## Tuning the film height of PtTe2 (single layer) by biaxial strain in its plane

This study addressed the biaxial strain in its plane required for a film height of 2.701 Å in PtTe2 (single layer), within 0.009 Å. The film height was calculated with PET-OMAD-S using UPET. Only the settings 0, +1, +2 and +4 % were available for the calculations.

The search began at 0 %, which gave 2.789 Å.

An extreme setting was used first, and its result was too high. This left settings on one side only. Of these, +1 % was calculated next, with a result of 2.744 Å.

A linear estimate from the last two runs placed the target near +2.0 %. The run at +2 %, the closest available setting, yielded 2.700 Å.

With this value within the tolerance, the search ended.

Each run reported above appears in the table below, listed in the order in which it was made.

<table>
<tr><th>strain (%)</th><th>height (Å)</th></tr>
<tr><td>0</td><td>2.789</td></tr>
<tr><td>1</td><td>2.744</td></tr>
<tr><td>2</td><td>2.700</td></tr>
</table>